Runs with rev-vdW-DF2 in Quantum ESPRESSO determine at which number of layers the mean nearest-neighbour distance of GeSe (Pnma) comes to 2.5626 Å, within 0.0020 Å. Results can be obtained for 1, 2, 3 and 5 layers, but not for intermediate or other settings.

The first run, at 1 layer, gives 2.5387 Å. With the value of the first run too low at the extreme setting, the search can proceed in one direction only. It continues with 2 layers, giving 2.5536 Å.

The direction was right, the step too short. A run further on, at 3 layers, gives 2.5637 Å. The run at 3 layers gives 2.5637 Å and meets the target of 2.5626 Å, after three runs.